**A wanted band gap among crystals of three elements**

I look for a band gap of 5.60 eV, within 0.20 eV, among 9 crystals of three elements. Each candidate is calculated separately with PBE+D3(BJ) in the unnamed code.

Known volumes per atom of the candidates, from earlier calculations:

| candidate | volume per atom (Å³) |
|---|---|
| ZnSiP2 (I-42d) | 18.66 |
| HCBr3 (P6_3) | 24.14 |
| Zr2BAs3 (P3m1) | 18.36 |
| CaC4O4 (I4_1/amd) | 13.67 |
| Sn8HSe8 (F-43m) | 24.89 |
| KMgF3 (cubic perovskite) | 12.96 |
| HgC4F6 (P-1) | 15.43 |
| H4CO (P2_12_12_1) | 8.37 |
| Cr2AlC (P6_3/mmc) | 10.78 |

For crystals of three elements, I know from earlier results that the band gap is mostly smaller when the volume per atom is larger. I pick candidates accordingly.

I begin with Cr2AlC and get a band gap of 0.00 eV. That is below the target. Next is H4CO, with a smaller volume per atom of 8.37 Å³. Result: 5.61 eV. This is the crystal I was looking for.